**Finding the strain along [100] under uniaxial stress that gives Zn2Hg2TeSe3 (Pm) the wanted density**

At which strain along [100] under uniaxial stress does the density of Zn2Hg2TeSe3 (Pm) reach 6.971 g/cm³, within 0.006 g/cm³? I ran PBEsol calculations in the unnamed code to find out. Calculations were possible at -2.4, -1.2, 0, +1.2 and +2.4 %, and at no other settings.

Starting at -2.4 % gives 6.998 g/cm³. Stretching a crystal usually lowers its density. Given that the value is too high, 0 % is the sensible next setting, and it gives 6.941 g/cm³. The last two runs, joined by a straight line, hit the target at roughly -1.3 %. -1.2 % is the nearest setting I can use, and it gives 6.970 g/cm³. Good enough. The search ends here, after three runs in total.